The aim is a transverse strain of 1.36 % for ZrTi3O8 (C222), within 0.10 %, and the strain along [001] under uniaxial stress needed for it is determined by calculation (PET-OMat-S, UPET 0.3.1). The choice of setting is confined to -3, -1.5, +1.5 and +3 %, as runs cannot be performed anywhere else.

A first run was made at +1.5 %, giving -0.62 %. It is known that a crystal that is stretched in one direction usually shrinks across it. As the current value is too low, -1.5 % is chosen for the next run, and a value of 0.65 % is obtained.

According to a straight line through the last two points, the target lies at about -3.2 %. A run at the nearest setting, -3 %, yielded 1.31 %. The tolerance is met, so the search is ended here.